The question considered is which of 14 films with (110) faces reaches an ionisation energy of 4.37 eV, with a tolerance of 0.10 eV. The ionisation energy is computed candidate by candidate, with r2SCAN in VASP. Earlier calculations give the following values of band gap for the candidates.

\begin{tabular}{lrrr}
\hline
candidate & crystal structure & film & band gap (eV) \\
\hline
Ba2S3(110) & I4\_1md & 4.2 Å & 2.24 \\
KCl(110) & rock salt & 6.6 Å & 4.91 \\
LiSi2N3(110) & Cmc2\_1 & 4.6 Å & 3.79 \\
ThSiO4(110) & I4\_1/amd & 7.6 Å & 4.64 \\
CdSe(110) & zinc blende & 10.9 Å & 1.64 \\
Ga2GeS(110) & I-42d & 7.9 Å & 1.23 \\
SiGe2Sn(110) & I-42d & 4.2 Å, H-capped & 2.18 \\
TiCoSb(110) & half-Heusler & 6.2 Å & 0.15 \\
SnPbO3(110) & Cmcm & 6.2 Å & 2.15 \\
LiF(110) & rock salt & 10.1 Å & 6.96 \\
CdSnP2(110) & I-42d & 6.3 Å & 0.76 \\
InCuSe2(110) & I-42d & 8.1 Å & 0.90 \\
InN(110) & zinc blende & 8.8 Å & 0.59 \\
Mg2C(110) & antifluorite & 7.7 Å & 0.54 \\
\hline
\end{tabular}

Among films with (110) faces, a larger band gap has mostly gone with a higher ionisation energy in earlier results, and the search uses this as a guide. The search starts with CdSnP2(110), which gives 5.50 eV. The value is above the target. Next comes a crystal with a smaller band gap: TiCoSb(110), at 0.15 eV. Its result is 4.33 eV. The result is close enough to 4.37 eV, so this is the crystal that was looked for. The search took two runs.